For MgZn3O4 (P3m1), the mean nearest-neighbour distance depends on biaxial strain in the (0001) plane. The aim is a value of 1.9750 Å, within 0.0007 Å. The calculations are done with PBEsol in Quantum ESPRESSO 7.5. The settings at which a calculation may be performed are restricted to -1, -0.5, 0, +0.5 and +1 %.

At 0 %, the first run yields 1.9709 Å. So far the result was too low. It is known that stretching a crystal usually moves its atoms apart. That pointed to +1 % as the next setting. The run gave 1.9783 Å. Draw a straight line through the last two results. It meets the target near +0.55 %. The closest setting is +0.5 %, which gives 1.9746 Å. The target is met within the tolerance. That ends the search after three runs.